For Cu2AuSn (Amm2), we want to find the share of Cu replaced by Li at which the lattice parameter c comes to 9.9241 Å, within 0.0080 Å. We answer this with calculations using PBEsol in VASP. The settings available to us are limited to 0, 6.25, 12.5 and 25 %, so the search has to stay within these values.

To start, we run the calculation at 6.25 %. It gives 9.9464 Å. The value is above the target. With only one result, we do not yet know which direction lowers it, so we try 0 % next and get 10.0732 Å.

The value got worse, which means we went in the wrong direction. We next run at 12.5 %, on the opposite side, and get 9.9080 Å. Between 6.25 % and 12.5 % there is no further setting to try, and the target of 9.9241 Å falls between their results. Since neither lies within the tolerance, no setting matches. Of the two, 12.5 % comes closest, giving 9.9080 Å. Joining the two results by a straight line, we would reach the target at about 9.9 %.